We determine the pressure at which the density of LaAgO3 (cubic perovskite) reaches 7.906 g/cm³ within 0.030 g/cm³, using r2SCAN calculations in VASP. Runs are available at 0, 5, 10 and 15 GPa and at no intermediate values.

At 0 GPa, the initial calculation yields 7.314 g/cm³.

The value so far is too low. Since pressure raises the density, the next run uses 5 GPa and gives 7.523 g/cm³.

Linear estimation from the last two points suggests about 14.2 GPa, so 15 GPa is run next, yielding 7.890 g/cm³.

This lies within the tolerance of the target, so the search ends after three runs.